**The Debye temperature of crystals that contain strontium: looking for a target value**

The question in this section is which of 11 crystals that contain strontium has a Debye temperature of 478.7 K, to within 10.0 K. The Debye temperature was calculated one candidate at a time with MACE-MPA-0 in MACE. The following table lists the known mean atomic mass of each candidate.

| candidate | structure | mean atomic mass (u) |
|---|---|---|
| SrSi2Ge2 | P-3m1 | 58 |
| SrCaNb2O6 | Pmm2 | 41 |
| Sr4SeS3 | Pm-3m | 66 |
| Sr7Ca | Fm-3m | 82 |
| SrTaNiAs2 | I-4m2 | 95 |
| Sr2ZrHfO6 | Pmm2 | 54 |
| SrTiO3 | cubic perovskite | 37 |
| Ba2SrCa15 | C2/m | 54 |
| SrGa3 | Cu3Au type | 74 |
| BaSrHfSnO6 | P4/mmm | 62 |
| SrAl2 | cubic Laves | 47 |

For crystals that contain strontium, earlier results suggest that a higher mean atomic mass usually goes with a lower Debye temperature. This trend helped to decide which candidate to try next.

The calculation for SrTiO3, the first candidate, gives 668.4 K. Since the result is too high, I moved to SrSi2Ge2, whose mean atomic mass is higher at 58 u, and this gives 216.5 K. The last two results give a linear estimate of about 46 u for the mean atomic mass. Among those left, SrAl2 comes nearest at 47 u, and its result is 372.2 K. Based on a straight line through the last two results, the mean atomic mass needed is about 39 u. The closest remaining candidate is SrCaNb2O6 (41 u), giving 484.7 K. This is within the tolerance, so this crystal is the one that was being looked for.